This workflow looks for the share of Pt replaced by Pd that brings the density of Pt (fcc) to 14.2 g/cm³, with a tolerance of 0.5 g/cm³. The calculations use PBE in VASP 6.6.1. Only the settings 0, 25, 50, 75 and 100 % can be computed.

A first run is made at 50 %. It gives 16.3 g/cm³. That is higher than needed. To find out which way to go, a second run is made at 0 %, with the result 20.7 g/cm³. A linear estimate from the last two results places the target near 74 %. The next run is therefore at 75 %, the closest setting available, and it gives 13.9 g/cm³. The search is complete after three runs, because this value is within the tolerance.